### Search for a target bulk modulus among crystals that contain selenium

The aim is to find which of 11 crystals that contain selenium has a bulk modulus of 55 GPa, within 1 GPa. The bulk modulus is calculated for one candidate at a time with Stillinger-Weber in LAMMPS.

The table below lists the mean nearest-neighbour distance of each candidate as obtained in earlier calculations.

\begin{tabular}{lrr}
\hline
candidate & structure & mean nearest-neighbour distance (Å) \\
\hline
Zn3CdSe2S2 & R3m & 2.4044 \\
Hg5TeSe2S2 & Imm2 & 2.6058 \\
Zn3CdTe3Se & P3m1 & 2.6165 \\
Cd2HgSe2S & I-4m2 & 2.5821 \\
Zn4TeSeS2 & P-4m2 & 2.4264 \\
Zn3Hg3TeSe5 & P31m & 2.5188 \\
Zn2SeS & Cm & 2.3842 \\
Zn6Cd2SeS7 & Cm & 2.3739 \\
Hg8Te6SeS & Amm2 & 2.6734 \\
Cd4SeS3 & P-43m & 2.5431 \\
CdHg2Te2Se & P3m1 & 2.7149 \\
\hline
\end{tabular}

Earlier results for crystals that contain selenium show that a larger mean nearest-neighbour distance mostly goes with a lower bulk modulus. This tendency guided the choice of candidates.

1. The search begins with Zn6Cd2SeS7, which gives 77 GPa.
2. Since the result is too high, Cd4SeS3 is chosen next for its larger mean nearest-neighbour distance of 2.5431 Å. Its calculated value is 59 GPa.
3. A linear estimate based on the two most recent results suggests a mean nearest-neighbour distance near 2.5807 Å. Calculated next is Cd2HgSe2S, the nearest remaining at 2.5821 Å, giving 55 GPa.

This crystal is therefore the one sought.